The search seeks, among 8 crystals of three elements, one with a band gap of 2.4 eV to within 0.1 eV, calculating each candidate in turn with revPBE+D3(BJ) in CP2K. Before these calculations, the structures were relaxed with LDA. For each candidate the mean atomic mass is known beforehand:

```json
[
  {"candidate": "InHO2", "structure": "Pmn2_1", "mean atomic mass (u)": 36.96},
  {"candidate": "SrAgAs", "structure": "P6_3/mmc", "mean atomic mass (u)": 90.14},
  {"candidate": "SiGeO4", "structure": "Pc", "mean atomic mass (u)": 27.45},
  {"candidate": "InTlSe2", "structure": "I4/mcm", "mean atomic mass (u)": 119.29},
  {"candidate": "Si2GeC", "structure": "R3m", "mean atomic mass (u)": 35.20},
  {"candidate": "AlIn6Sb7", "structure": "I-4m2", "mean atomic mass (u)": 112.02},
  {"candidate": "Ga2InAs3", "structure": "Imm2", "mean atomic mass (u)": 79.84},
  {"candidate": "AlIn6P7", "structure": "I-4m2", "mean atomic mass (u)": 66.62}
]
```

Candidates are selected according to a trend among crystals of three elements: earlier results show that a higher mean atomic mass mostly goes with a smaller band gap.

1. SiGeO4 is taken first and gives 4.9 eV.
2. Too high, so the search turns to a higher mean atomic mass, choosing Ga2InAs3 (79.84 u), which gives 0.3 eV.
3. A straight line through the last two results puts the target at a mean atomic mass of about 55.92 u. Of those left, AlIn6P7 comes nearest (66.62 u) and gives 1.1 eV.
4. The last two results, joined by a straight line, point to a mean atomic mass near 45.14 u. Among those left, InHO2 at 36.96 u is closest, and it gives 2.4 eV.

This crystal meets the criterion, and the search concludes after four runs.